## Adjustment of the lattice parameter c of PbSe2 (I4/mcm) by share of Se replaced by S

This entry records the search for the share of Se replaced by S at which the lattice parameter c of PbSe2 (I4/mcm) reaches 7.836 Å, within 0.010 Å. Each run is a PET-MAD-S 1.6 calculation performed in UPET. Calculations are available only at the following settings: 0, 25, 50, 75 and 100 %.

Starting at 25 %, the value obtained is 7.778 Å. The result lies below the target. To establish the direction of the trend, a second run is performed at 0 %, with the result 7.834 Å. This lies within the tolerance around the target of 7.836 Å, and the search ends after two runs.